# Selecting from films that contain aluminium by surface energy

The aim is to find, among 12 films that contain aluminium, a crystal whose surface energy is 1.02 J/m² within 0.06 J/m². Each candidate is calculated in turn with PET-MAD-S 1.6+D3(BJ) in UPET.

The table lists the mean nearest-neighbour distance for each candidate, taken from earlier calculations.

```
candidate,crystal structure,film,mean nearest-neighbour distance (Å)
Al4RuOs(100),C2/m,16.7 Å,2.576
Al5SbAs3P(010),Imm2,6.1 Å,2.430
AlGa2InSb4(11-20),P3m1,11.0 Å,2.658
InAlN2(110),I-42d,5.0 Å,1.879
Al2CS(11-20),P3m1,5.2 Å,1.986
YAlN2(11-20),R-3m,8.0 Å,2.057
AlAs(110),zinc blende,6.1 Å,2.427
MgAl2C2(10-11),P-3m1,5.2 Å,2.058
AlGa3Bi2As2(010),Cm,8.6 Å,2.515
AlInAs2(11-20),R3m,6.3 Å,2.478
Al2In2As3P(010),Cm,10.3 Å,2.442
Al2GaIn2Sb5(100),Imm2,9.1 Å,2.679
```

Within films that contain aluminium, mean nearest-neighbour distance and surface energy mostly move in opposite directions in earlier results, with a larger mean nearest-neighbour distance giving a lower surface energy. This guides which candidate comes next.

Calculated first, Al2CS(11-20) gives a surface energy of 1.52 J/m². Too high, so the search moves to a larger mean nearest-neighbour distance. MgAl2C2(10-11), at 2.058 Å, gives 1.78 J/m². Against expectation, the value for MgAl2C2(10-11) moves off target. Other factors besides mean nearest-neighbour distance play a part, and the search goes on. Since the value is too high, AlAs(110) follows, with its larger mean nearest-neighbour distance of 2.427 Å. The result is 1.03 J/m². Its result matches the target of 1.02 J/m² within the tolerance, and the search stops after three runs.